**Picking a crystal with a given effective electron mass from crystals of space group Pm**

The question here is which of 9 crystals of space group Pm has an effective electron mass of 0.386 mₑ, within 0.020 mₑ. We calculate the effective electron mass for one candidate at a time with LDA in GPAW. Before these calculations, all structures were relaxed with PBE. From previous calculations, we already know the minimum direct gap of every candidate. They are listed below.

```
candidate    minimum direct gap (eV)
Hf2GeN4                        1.268
B4Sb2AsP                       0.689
ZrSiGeN4                       1.812
Ge2TeS                         0.439
Al4PN3                         0.465
BaZn4Pb7S12                    1.430
Ta3SbO10                       1.634
SiGePbN4                       0.503
MgZnGe2O4                      2.325
```

For crystals of space group Pm, earlier results suggest that the minimum direct gap and the effective electron mass tend to rise together: a larger minimum direct gap mostly means a larger effective electron mass. That guides which candidate to try.

1. Starting with MgZnGe2O4, we get 0.924 mₑ.
2. To bring the value down, we choose a crystal with a smaller minimum direct gap, namely Ge2TeS (0.439 eV). The result is 0.256 mₑ.
3. A linear estimate based on the last two results lands at a minimum direct gap of about 0.806 eV. The nearest remaining candidate, B4Sb2AsP (0.689 eV), gives 0.297 mₑ.
4. A linear estimate from the last two results points to a minimum direct gap of roughly 1.232 eV. The closest remaining candidate is Hf2GeN4, at 1.268 eV, which gives 0.417 mₑ.

We stopped here without a match. Going by the results so far and the rule we searched with, the crystal we want should have a minimum direct gap between 0.689 eV and 1.268 eV, but none of the untried candidates falls in that range. The closest we got was Hf2GeN4, at 0.417 mₑ.